Here the candidates are 12 crystals of space group P2, and the target is a minimum direct gap of 1.614 eV within 0.100 eV. We compute it with mBJ in VASP for one crystal at a time. The crystal structures had been relaxed with r2SCAN before these calculations. For each candidate we already have the mean atomic mass, which is shown here.

```
candidate   mean atomic mass (u)
ZnCdW2O8                      56
Y2TaNbO8                      48
YTaNbAlO8                     43
Zn6TeSe3S2                    68
TiSiGeO6                      27
HfSiO4                        45
ZrSiGeO6                      32
HfSiGeO6                      42
LuYTaNbO8                     55
YTaNbInO8                     50
ZrHfGe2O8                     45
ZrHfSi2O8                     38
```

Earlier results for crystals of space group P2 show that those with a higher mean atomic mass mostly have a smaller minimum direct gap. We use this to decide which candidate to try next.

We start with YTaNbAlO8 and obtain 4.316 eV.

That is too high, so the next candidate has a higher mean atomic mass: Zn6TeSe3S2, with 68 u. It gives 1.640 eV.

This is the crystal that meets the target of 1.614 eV, so the search is complete.